Goal: an ionisation energy of 4.87 eV, within 0.10 eV, among 14 films with (100) faces. Method: PBEsol in the unnamed plane-wave code, applied to one candidate after another.

Previous calculations already give one property for each candidate. That property is the mean nearest-neighbour distance. The table shows it.

| candidate | crystal structure | film | mean nearest-neighbour distance (Å) |
|---|---|---|---|
| Mg9Zn4Sn2O15(100) | – | 13 Å, Sn at the surface | 2.043 |
| CaLi2SiO4(100) | I-42m | 7.5 Å | 1.785 |
| In5Sb2P3(100) | Imm2 | 8.6 Å | 2.585 |
| KAg2AsO4(100) | I-42m | 8.8 Å | 1.965 |
| SrS3(100) | Aea2 | 6.7 Å | 2.287 |
| V2O5(100) | Pmmn | 5.3 Å | 1.666 |
| Zn2GaNO2(100) | Cmc2_1 | 14.4 Å | 1.913 |
| GaInS2(100) | Pmn2_1 | 5.7 Å | 2.303 |
| LiGeBO4(100) | I-4 | 11.3 Å | 1.574 |
| Ba2CdAs2(100) | Cmc2_1 | 9.1 Å | 2.851 |
| KLaTiO4(100) | P4/nmm | 3.8 Å | 2.056 |
| Hf2Ti2SeO7(100) | – | 12 Å, Se at the surface | 1.954 |
| In2CuAsSe2(100) | I-4m2 | 4.2 Å | 2.478 |
| Zn5TeSe4(100) | I-4m2 | 8.1 Å | 2.416 |

The trend holds within films with (100) faces. Earlier results link a larger mean nearest-neighbour distance to a lower ionisation energy in most cases. So the mean nearest-neighbour distance guides the choice.

1. We calculate V2O5(100) first. Its ionisation energy is 8.29 eV.
2. The last result is too high. So the next candidate has a larger mean nearest-neighbour distance: Ba2CdAs2(100), at 2.851 Å. It gives 3.47 eV.
3. The linear estimate from the last two results is a mean nearest-neighbour distance of about 2.507 Å. Among the remaining candidates, In2CuAsSe2(100) is nearest, with 2.478 Å. The result is 4.82 eV.

In2CuAsSe2(100) gives 4.82 eV, close enough to 4.87 eV. We stop here, after three runs.